At which share of Cl replaced by H does the volume per atom of LiCl (rock salt) reach 15.3 Å³, within 0.5 Å³? Calculations with PBE in Quantum ESPRESSO can answer this. Runs were possible at a fixed set of settings only. These were 0, 25, 50, 75 and 100 %.

We start at 0 %. The result is 17.1 Å³. With 50 %, the value is 13.9 Å³. This setting comes next because the first run, at one end of the range, gave a value that was too high. Only one side was left to try. A straight line through the last two runs hits the target at about 28 %. The nearest available setting is 25 %. It gives 15.6 Å³. That meets the target of 15.3 Å³, so the search is over.